Which of the crystals that contain lanthanum has the wanted minimum optical phonon frequency?

The question here is which of 9 crystals that contain lanthanum reaches a minimum optical phonon frequency of 61 cm⁻¹, give or take 5 cm⁻¹. We calculated the minimum optical phonon frequency one candidate at a time, using PBE+D3(BJ) in CP2K. To guide the search, the table shows the known mean atomic mass of each candidate.

```
candidate	mean atomic mass (u)
LaLuO3 (P3m1)	72
LaBi2 (Cmmm)	186
LaInTe3 (P3m1)	127
LaPb3 (Cu3Au type)	190
LaCuO2 (R-3m)	59
LaB6 (Pm-3m)	29
LaZnCu (Imm2)	89
LaB2 (I4/mmm)	54
LaAgO2 (R-3m)	70
```

For crystals that contain lanthanum, a higher mean atomic mass usually goes along with a lower minimum optical phonon frequency, based on earlier results. This helped us choose the next candidate.

We started with LaCuO2, which gives 109 cm⁻¹. The value is above the target, so we picked LaInTe3, which has a higher mean atomic mass (127 u). Its result is 19 cm⁻¹. From a straight line through the last two results, the target lies at a mean atomic mass of about 95 u. The nearest candidate left is LaZnCu, with 89 u, giving 64 cm⁻¹. So this is the crystal we were looking for.